The target is a band gap of 1.95 eV (within 0.03 eV) for GaBN2 (P-6m2). Calculations with TASK in VASP locate the required pressure. Before the present calculations, each structure was relaxed with HSE06+D3. The accessible settings are limited to 0, 1, 2, 3 and 4 GPa.

Initially, at 0 GPa, the value is 2.43 eV. Starting from the outermost setting produced a result that was too high. This leaves one side of the range, and 2 GPa is tried next, giving 2.10 eV. Linear estimation from the last two points suggests about 2.9 GPa, so 3 GPa is run next, yielding 1.96 eV. This lies within the tolerance of the target, so the search ends after three runs.